The aim is to identify, from 10 crystals with the Heusler structure, a crystal whose minimum optical phonon frequency equals 100 cm⁻¹ with a tolerance of 3 cm⁻¹. Candidates are calculated one after another with PET-OMAD-S in UPET 0.3.1. The table below gives the volume per atom of each candidate, taken from previous calculations.

```json
[
  {"candidate": "LiCd2Ru", "volume per atom (Å³)": 16.215},
  {"candidate": "LiCu2Si", "volume per atom (Å³)": 11.459},
  {"candidate": "LiGa2Ru", "volume per atom (Å³)": 13.377},
  {"candidate": "YPd2Pb", "volume per atom (Å³)": 19.479},
  {"candidate": "AlNi2W", "volume per atom (Å³)": 12.514},
  {"candidate": "YInAu2", "volume per atom (Å³)": 20.365},
  {"candidate": "LiAlAg2", "volume per atom (Å³)": 15.167},
  {"candidate": "LuNi2Sn", "volume per atom (Å³)": 15.751},
  {"candidate": "LiAg2Si", "volume per atom (Å³)": 14.658},
  {"candidate": "Al2CuAg", "volume per atom (Å³)": 14.556}
]
```

Among crystals with the Heusler structure, previous calculations show that a larger volume per atom generally accompanies a lower minimum optical phonon frequency. The selection is informed by this correlation.

The initial calculation, for LiCu2Si, returns a minimum optical phonon frequency of 131 cm⁻¹. Since the result lies above the target, the next candidate should have a larger volume per atom. The choice is LiAg2Si (14.658 Å³), giving 99 cm⁻¹. As this matches the target within the tolerance, the crystal sought has been found and the search terminates.